**Biaxial strain in the (001) plane as a means to set the strain normal to the plane of Si2GeSnO8 (Pm)**

This section finds the biaxial strain in the (001) plane at which Si2GeSnO8 (Pm) has a strain normal to the plane of 1.7 %, within 0.2 %. The runs use rigid-ion Morse in LAMMPS 22 Jul 2025. The calculations cover only the settings -2, -1, +1 and +2 %.

The first run, at +1 %, gives -0.9 %. So far the value is too low. It is known that a crystal that is stretched in a plane usually gets thinner across it. The search therefore moves to -1 %, which gives 0.9 %. By a linear estimate from the last two runs, the target lies at about -1.9 %. The next run is at -2 %, the closest setting. It gives 1.8 %. That is within the tolerance, so no further run is needed.

The following table gives every run in this section, in the order in which it was carried out.

| strain (%) | normal strain (%) |
|---|---|
| 1 | -0.9 |
| -1 | 0.9 |
| -2 | 1.8 |